We want to find the biaxial strain in the (0001) plane at which SiC (P-6m2) has a density of 2.45 g/cm³, within 0.01 g/cm³. The runs are done with LDA in SIESTA 5.4.2. Keep in mind that calculations are available only at 0, +1.2, +2.4 and +3.6 %, so the answer has to be one of these settings.

A first run at 0 % gives 2.50 g/cm³. So far the result is too high. Recall that stretching a crystal usually lowers its density. Following that, we try +1.2 % next and obtain 2.45 g/cm³. The target is met within the tolerance, and the search is complete.